The question addressed was which of 12 crystals of space group I4_1/a attains a lattice parameter a of 5.64 Å, within 0.06 Å. The lattice parameter a was calculated successively for single candidates, using SevenNet-l3i5 with SevenNet 0.13.0. The mean atomic mass, already known for each candidate, is listed in the following table.

| candidate | mean atomic mass (u) |
|---|---|
| LuVO4 | 48.3 |
| BiAsS4 | 68.7 |
| LaNbO4 | 49.3 |
| HfGeSe4 | 94.5 |
| YMn2O4 | 37.5 |
| AgReO4 | 59.7 |
| ZrGeO4 | 38.0 |
| HfGeS4 | 63.2 |
| MgCu2O4 | 30.8 |
| HfGeO4 | 52.5 |
| BiAsSe4 | 100.0 |
| YVO4 | 34.0 |

Earlier results for crystals of space group I4_1/a show that those with a higher mean atomic mass mostly have a larger lattice parameter a. This is used to guide the choice of candidates.

The first candidate was HfGeS4, for which a lattice parameter a of 6.00 Å was obtained. A result above the target was obtained, so LuVO4 was selected, having a lower mean atomic mass of 48.3 u. The calculation gave 5.02 Å. A linear estimate from the last two results placed the target at a mean atomic mass of about 57.7 u. The nearest candidate left was AgReO4 (59.7 u), which gave 5.61 Å. This crystal meets the tolerance and is recorded as the result of the search, which required three runs.